Band gap of Se (P3_121) and the biaxial strain in the (0001) plane required for a given value

The task is to find the biaxial strain in the (0001) plane at which Se (P3_121) has a band gap of 0.36 eV, to within 0.03 eV. The answer is sought through PBE+D3(BJ) calculations in VASP. Calculations are available at the following settings only: -3, -1.5, 0, +1.5 and +3 %.

Starting at 0 %, one obtains 0.44 eV. Since the result is too high and its trend with the setting is not yet known, a further run follows at -3 %, with 0.15 eV. From the last two runs, a linear estimate puts the target at about -0.8 %. At -1.5 %, the nearest setting to this, the result is 0.30 eV. The target of 0.36 eV lies between the results for -1.5 % and 0 %, which are neighbouring settings, but neither falls within the tolerance. The closer of the two is -1.5 %, at 0.30 eV. A linear interpolation between them reaches the target at about -0.9 %.